Our aim is to find the biaxial strain in the (0001) plane at which TiSnS4 (P3m1) has a band gap of 1.050 eV, within 0.010 eV. To this end we carry out a series of G0W0@PBE calculations in VASP 6.6.1. The geometries entering these calculations come from a prior relaxation with PBE+D3(BJ). We should keep in mind that runs are possible only at -2, 0, +1 and +2 %.

The search opens with a run at 0 %, which gives 1.250 eV. Since the result is too high and one point does not reveal the direction, we try +1 % next and obtain 1.271 eV. Since the last step took us away from the target, we try -2 %, on the opposite side, where the calculation gives 1.048 eV. Since this is within the tolerance of the target, the search ends at this point.